Take CdCu2SiSe2S2 (Fmm2). We change its pressure until the volume per atom is 20.734 Å³, within 0.030 Å³. The calculations are HSE06, done in the unnamed plane-wave code. There are runs at 0, 0.5, 1 and 2 GPa. Those are the only settings we can use.

Start with 0.5 GPa. The value comes out at 20.874 Å³. Right now we are too high. From physics, pressure lowers the volume per atom. So the next run should use 2 GPa. That run gives 20.450 Å³. Draw a straight line through the last two runs. It hits the target at about 1.00 GPa. The nearest setting we can use is 1 GPa, and it gives 20.727 Å³. This meets the target 20.734 Å³ within the tolerance. No more runs are needed.